Determination of the biaxial strain in the (001) plane at which Zn2Al3GaO8 (Cm) attains a specified mean nearest-neighbour distance

The aim is a mean nearest-neighbour distance of 1.898 Å (tolerance 0.001 Å) for Zn2Al3GaO8 (Cm), to be reached by adjusting the biaxial strain in the (001) plane. All runs are carried out with MACE at the MACE-MPA-0+D3(BJ) level. No settings other than -1.5, -0.75, 0, +0.75 and +1.5 % are available for runs.

The initial run is carried out at +0.75 % and gives 1.911 Å. The current value being too high, the next setting is taken on the side indicated by the fact that stretching a crystal usually moves its atoms apart. At -0.75 %, 1.904 Å is found. A linear estimate from the last two results places the target near -2.04 %. The closest setting available is -1.5 %, which yields 1.898 Å. With this result inside the tolerance, the search is complete after three runs.